## Searching crystals that contain tungsten for a given minimum direct gap

The question is which of these 15 crystals that contain tungsten has a minimum direct gap of 0.667 eV, within 0.070 eV. The minimum direct gap is calculated with r2SCAN in GPAW, one candidate at a time. Before these calculations, the structures had been relaxed with rev-vdW-DF2.

Every candidate has a known mean atomic mass, shown in the following table.

| candidate | mean atomic mass (u) |
|---|---|
| WTeSe (P-3m1) | 130.1 |
| WTeSe (P-6m2) | 130.1 |
| W3MoTe2Se6 (Pm) | 114.7 |
| WMo3O12 (Cm) | 41.5 |
| WTeSe (P3m1) | 130.1 |
| W4Te7Se (P3m1) | 142.3 |
| WSiSb2O8 (Pm) | 48.6 |
| WMoTe2Se2 (Pm) | 115.5 |
| WS2 (P6_3/mmc) | 82.7 |
| WMoTeSe3 (P3m1) | 107.4 |
| WMoS4 (P-3m1) | 68.0 |
| W4Te7Se (Pm) | 142.3 |
| WMoO4 (P-3m1) | 57.3 |
| WMoTe2S2 (P3m1) | 99.9 |
| WS2 (R3m) | 82.7 |

Earlier results for crystals that contain tungsten show that those with a higher mean atomic mass mostly have a smaller minimum direct gap. That guides the choice of the next candidate.

The search begins with W3MoTe2Se6, which gives 1.135 eV. That is too high, so the next pick has a higher mean atomic mass: W4Te7Se (P3m1), with 142.3 u. It gives 0.699 eV. That is within the tolerance, so this crystal is the one being looked for.